The question is which of 8 sheets that contain tungsten reaches a band gap of 1.38 eV, within 0.06 eV. We answer it by calculating one candidate after the other with revPBE in GPAW 26.7.0.

The mean nearest-neighbour distance of each candidate is known from earlier calculations and is listed below.

| candidate | mean nearest-neighbour distance (Å) |
|---|---|
| WMoSe4 | 2.5522 |
| WSe2 | 2.5568 |
| WTe2 | 2.7461 |
| PtWTe4 | 2.7466 |
| HfWTe4 | 2.8013 |
| ReWTe4 | 2.7136 |
| WMoTe4 | 2.7423 |
| WO2 | 2.0586 |

For sheets that contain tungsten, earlier results suggest that mean nearest-neighbour distance and band gap mostly move in opposite directions. A candidate with a larger mean nearest-neighbour distance is therefore likely to have a smaller band gap, and we choose accordingly. First we calculate ReWTe4 and find 0.00 eV. We fall short of the target, so the next candidate is WO2, with a smaller mean nearest-neighbour distance of 2.0586 Å. Its result is 1.37 eV. This value is within the tolerance, so this crystal is the one we wanted.